### Setting the mean nearest-neighbour distance of GeC (Cm) by strain along [010] under uniaxial stress

This memo tracks a search on GeC (Cm). The strain along [010] under uniaxial stress is varied until the mean nearest-neighbour distance is 1.8477 Å within 0.0006 Å. All runs use PBEsol in GPAW. Runs are possible at -1.2, 0, +1.2 and +2.4 % only.

Start at 0 %. Result: 1.8513 Å. The last result was too high. The next step follows because stretching a crystal usually moves its atoms apart. It is −1.2 %, which gives 1.8473 Å. The result is close enough to 1.8477 Å. The search ends here, after two runs. An exact 1.8477 Å would fall near −1.08 %, interpolated between runs.